This section concerns the biaxial strain in the (0001) plane needed for the density of LiPtF6 (R-3) to reach 5.422 g/cm³, within a tolerance of 0.008 g/cm³. I ran PBEsol calculations in VASP at successive settings. Calculations can be carried out only at the following settings: -0.75, 0, +0.75 and +1.5 %.

I began at 0 % and obtained 5.361 g/cm³. Given that stretching a crystal usually lowers its density, and that the value so far was too low, the appropriate next setting was -0.75 %. At this setting I found 5.418 g/cm³. The result agrees with the target within the tolerance, and the search was complete after two runs.